Which of the crystals of space group Pm reaches the wanted volume per atom?

We calculate the volume per atom of 11 crystals of space group Pm one by one with PET-MAD-S 1.6 in UPET 0.3.1 until one reaches 30.3 Å³ within 0.7 Å³.

The table below lists the mean atomic mass of each candidate, which is already known.

```
candidate       mean atomic mass (u)
Al3Ga3Sb2As2P2                 62.12
Ga5In3C6                       54.65
Al2Ga2As3N                     54.02
NiPd2PtSi4                     72.37
ScGe4Bi3Te10                  124.36
Hg4TeSe2S                     140.00
TaNbP2O10                      35.41
Mo2Sn2N5F5                     42.45
ZrMoO5                         38.17
Si3Ge4Sn                       61.69
Ga2In2SbP3                     72.97
```

The search relies on earlier results for crystals of space group Pm, in which a higher mean atomic mass mostly comes with a larger volume per atom.

The first candidate is NiPd2PtSi4, and its volume per atom comes out at 14.2 Å³. The last value lies below the target, so the next candidate needs a higher mean atomic mass. We choose Hg4TeSe2S (140.00 u), which gives 30.2 Å³. This crystal is the one the search looks for, so it ends here.